Of 15 crystals that contain carbon, I want the one whose band gap is 1.7 eV, within 0.2 eV. Calculations with HSE06@PBE in GPAW 26.7.0 are done for one candidate at a time. The crystal structures had been relaxed with PBE before these calculations.

Here is the mean atomic mass of each candidate, known beforehand.

```
candidate   structure  mean atomic mass (u)
SiGeC14          Imm2                 16.80
Si2GePb3C6       P31m                 68.54
SnC7            P-43m                 25.35
SiSnC2          I-42d                 42.70
ZrSiC2             Cm                 35.83
SiCO4            R-3m                 17.35
Si5GeSnC5          R3                 32.65
NbGaC2         P6_3mc                 46.66
SnCO4             I-4                 32.45
Sn2CN4             Pm                 43.64
SiC2             P3m1                 17.37
Si5GeC6          P31m                 23.76
Li3GeC2          Imm2                 19.58
SiC              R-3m                 20.05
Si3CO8           Fmm2                 18.69
```

For crystals that contain carbon, those whose mean atomic mass is higher have mostly had a band gap that is smaller, according to earlier results. That guides which candidate comes next.

Starting with SiC, the band gap is 1.2 eV.

The value falls short, so I move to SiGeC14, where the mean atomic mass is lower (16.80 u). It gives 2.5 eV.

A straight line through the last two results puts the target at a mean atomic mass of about 18.80 u. Of those left, Si3CO8 comes nearest (18.69 u). It gives 7.1 eV.

Si3CO8 does not follow the rule of thumb: its result moved away from the target. So mean atomic mass is not the whole story. The search goes on. Since the value is too high, a higher mean atomic mass is needed. Li3GeC2 has 19.58 u and gives 1.6 eV.

This is the crystal that was looked for, so the search ends here.